Crystals that contain gallium: screening by transverse speed of sound

The aim is to find, among 13 crystals that contain gallium, one with a transverse speed of sound of 2.554 km/s (tolerance 0.100 km/s). Candidates are calculated one by one using PBEsol in VASP.

The table below lists the mean nearest-neighbour distance of each candidate, taken from earlier calculations.

```
candidate       structure  mean nearest-neighbour distance (Å)
AlGaAg2Te4            I-4                               2.6619
Na2GaH4ClO4        P4/nmm                               1.3942
GaIn2N3              P3m1                               2.0458
Sc5GaN6             P-6m2                               2.1114
Li2GaRh             F-43m                               2.5610
AlGa2As2N            P3m1                               2.1967
GaIn3As4            P-43m                               2.5398
AlGaInP3             Imm2                               2.3975
AlGa3O6                R3                               1.9076
Ga4InP5               I-4                               2.3735
GaInPt       half-Heusler                               2.6716
Ga2Sb2As3P             Pm                               2.4562
GaCuHg2Te4            I-4                               2.6252
```

For crystals that contain gallium, earlier results link a larger mean nearest-neighbour distance to a lower transverse speed of sound in most cases, so candidates were chosen with this in mind.

1. Starting with GaCuHg2Te4, the calculated transverse speed of sound is 1.631 km/s.
2. As the result falls short of the target, the next candidate has a smaller mean nearest-neighbour distance. AlGa2As2N (2.1967 Å) yields 2.799 km/s.
3. On a linear estimate the target corresponds to a mean nearest-neighbour distance of about 2.2866 Å. Among those left, Ga4InP5 lies closest with 2.3735 Å. Its result is 3.328 km/s.
4. The result for Ga4InP5 moved away from the target, against the rule of thumb, so mean nearest-neighbour distance does not decide the matter on its own. The search continues. As the result exceeds the target, the next candidate has a larger mean nearest-neighbour distance. Li2GaRh (2.5610 Å) yields 2.557 km/s.

That matches 2.554 km/s closely enough, so the search stops after four runs.